## Strain along [100] under uniaxial stress as a control on the volume per atom of W4MoN5 (Cm)

Using PBE in VASP, we searched for the strain along [100] under uniaxial stress giving a volume per atom of 10.423 Å³ for W4MoN5 (Cm), to within 0.005 Å³. The search was limited to the settings for which runs were possible, namely -1, 0, +1 and +2 %.

At 0 %, the first result was 10.353 Å³. The result so far was too low. It is known that stretching a crystal usually gives it more volume, so +1 % was chosen next and gave 10.386 Å³.

A linear estimate from the last two runs put the target near +2.1 %, so we ran at +2 %, the closest setting available. It gave 10.421 Å³. This met the target of 10.423 Å³ within the tolerance after three runs in total.